We look for the biaxial strain in the (001) plane that brings the band gap of ZnSiO3 (Ibam) to 3.70 eV, with a tolerance of 0.01 eV. Each run uses PBE in SIESTA. All calculations use geometries relaxed beforehand with PBEsol. You can run the calculation only at -1.5, 0, +1.5 and +3 %.

You start at 0 % and obtain 3.61 eV.

That is too low, and one run does not show which way to go, so the second run uses +3 %. It gives 3.52 eV.

The value moved away from the target. You switch to -1.5 % on the other side and get 3.70 eV.

This lies within the tolerance, so the search stops.